Finding the share of Si replaced by Bi that gives Si3Sn (R3m) a set lattice parameter a

For Si3Sn (R3m), the share of Si replaced by Bi that gives a lattice parameter a of 4.124 Å, within 0.005 Å, is sought with PBEsol calculations in VASP. Only the settings 0, 4.76, 8.33 and 16.67 % are available for runs.

At 16.67 %, the result is 4.140 Å. The first run used the extreme setting and gave a value that is too high, so only settings on one side remain. The next is 8.33 %, which gives 4.126 Å. This is within tolerance of the target, 4.124 Å, and the search ends after two runs.